## Search over pressure for a chosen volume per atom of Ti2SiPb3O9 (P4/mmm)

The volume per atom of Ti2SiPb3O9 (P4/mmm) was to be brought to 10.947 Å³, within 0.030 Å³, by choosing the pressure. Each run used PBEsol in VASP. Runs were possible only at 0, 2.5, 5, 7.5 and 10 GPa.

The first run, at 0 GPa, gave 11.475 Å³. The last value came out too high. As pressure lowers the volume per atom, the appropriate side was clear, and 5 GPa produced 11.198 Å³.

From a straight line through the last two points, the target lay at about 9.5 GPa. A run at the nearest available setting, 10 GPa, returned 10.954 Å³. As this lay within the tolerance, the search stopped here, having used three runs.